Which biaxial strain in the (0001) plane gives YAlO3 (R-3c) the volume per atom we want?

The task is to find the biaxial strain in the (0001) plane at which YAlO3 (R-3c) has a volume per atom of 10.155 Å³, within 0.030 Å³, using PBE calculations in ABINIT 10.8.3. Runs are possible at -2, -1, 0, +1 and +2 %, and at no other settings.

The first run, at 0 %, gives 10.326 Å³.

It is well established that stretching a crystal usually gives it more volume. Given that the current value is too high, −2 % is the natural next choice, and it yields 10.017 Å³.

A linear estimate puts the target at about −1.1 %. With −1 % as the closest available setting, the calculation returns 10.170 Å³.

That is within the tolerance, so the search ends after three runs.